The search covers 10 crystals that contain rhodium. The goal is a linear thermal expansion coefficient at 300 K within 0.20 ×10⁻⁶/K of 14.45 ×10⁻⁶/K, computed with PET-OMAD-S in UPET for one candidate after another.

Each candidate's bulk modulus is already available from earlier calculations, as shown here.

```
candidate         bulk modulus (GPa)
Li2AlRh (F-43m)                   85
Li2InRh (F-43m)                   79
Li2GaRh (F-43m)                   89
ScRh (CsCl type)                 139
Al2RhIr (P4/mmm)                 210
GaRh (P2_13)                     177
Mg4AuRh3 (Im-3m)                 116
Sc3AuRh2 (P-3m1)                 129
Al3Rh (P-6m2)                     99
LiRhO2 (R-3m)                    121
```

Earlier calculations on crystals that contain rhodium show bulk moduli and linear thermal expansion coefficients at 300 K mostly moving in opposite directions: a higher bulk modulus tends to come with a smaller linear thermal expansion coefficient at 300 K. The search relies on this.

1. For Al2RhIr, the first candidate, the calculated linear thermal expansion coefficient at 300 K is 8.82 ×10⁻⁶/K.
2. Since the value falls short of the target, we pick Li2GaRh, with a lower bulk modulus of 89 GPa. Its result is 14.49 ×10⁻⁶/K.

This is the crystal the search was looking for. It took two runs.